At which share of S replaced by Te does the lattice parameter b of HfSn3S8 (single layer) reach 14.2567 Å, within 0.1000 Å? Calculations with PBEsol in VASP 6.6.1 answer this. Only the settings 0, 25, 50, 75 and 100 % are available for the runs, so the answer has to be one of these.

At 100 %, the first calculation gives 14.5459 Å. Next comes 75 %, which gives 14.0377 Å. It is chosen because the first run, made at the extreme setting, gave a value that was too high, so only settings on the opposite side are left to try. No setting meets the target. The target of 14.2567 Å falls between the results for 75 % and 100 %, two neighbouring settings, yet both miss it by more than the tolerance. The nearest result comes from 75 %, at 14.0377 Å, and a straight line between the two gives roughly 86 %.